For CrAgSe2 (R3m), the task is to locate the biaxial strain in the (11-20) plane that gives a strain normal to the plane of 3.2 %, with a tolerance of 0.3 %. The runs are done with PBE in GPAW. The calculations can only be run at the following settings: -3, -1.5, +1.5 and +3 %.

We start at +3 % and obtain -2.7 %. As a crystal that is stretched in a plane usually gets thinner across it, and the present value is too low, the search moves towards +1.5 %. With this setting we obtain -1.4 %. A linear estimate based on the last two runs places the target at roughly -3.8 %. At -3 %, the closest setting we can use, the result is 3.2 %. This result is close enough to the target of 3.2 %, and the search stops after three runs.

The following table summarises the runs made, keeping the order in which they were done.

```
strain (%)  normal strain (%)
3                        -2.7
1.5                      -1.4
-3                        3.2
```